The aim here is to find the share of Ru replaced by Ir at which Ru3WO8 (P2/m) has a density of 7.798 g/cm³ to within 0.200 g/cm³. We address this with PBE in SIESTA 5.4.2. Runs are available at 0, 33.3, 66.7 and 100 % and at no other settings.

A first run at 100 % returns 11.068 g/cm³. Because the first run was already at a limit of the range and came out too high, the remaining choices all fall on one side. 66.7 % was next in line and produced 9.981 g/cm³. The last step went the right way but not far enough, so we continued to 33.3 %. This gives 8.865 g/cm³. The linear estimate based on the last two runs is about 1 %. Running at 0 %, the nearest setting on offer, gives 7.748 g/cm³. This is close enough to 7.798 g/cm³ to satisfy the tolerance, and the search stops at this point.

The table below lists all of the runs described above, in the order in which they were carried out.

```
share replaced (%)  density (g/cm³)
100                          11.068
66.7                          9.981
33.3                          8.865
0                             7.748
```